Using PBEsol in GPAW 26.7.0, the elastic constant C44 is calculated for candidates from 9 crystals of space group I4_1md in turn until one lies within 1 GPa of 81 GPa. The following values of the mean nearest-neighbour distance come from earlier calculations on the candidates.

| candidate | mean nearest-neighbour distance (Å) |
|---|---|
| WP | 2.448 |
| VS | 2.359 |
| NbS | 2.489 |
| WAs | 2.545 |
| TaS | 2.486 |
| SiCO4 | 1.417 |
| ScTaO4 | 1.982 |
| TiS | 2.449 |
| MoAs | 2.536 |

The candidates are crystals of space group I4_1md. For such crystals of space group I4_1md, earlier results link a larger mean nearest-neighbour distance with a lower elastic constant C44 in most cases. The choice relies on this link.

The first calculation, for WP, yields an elastic constant C44 of 115 GPa. The value exceeds the target, so the search moves to a larger mean nearest-neighbour distance. WAs, at 2.545 Å, gives 81 GPa. With this result the target of 81 GPa is met, and the search stops after two runs.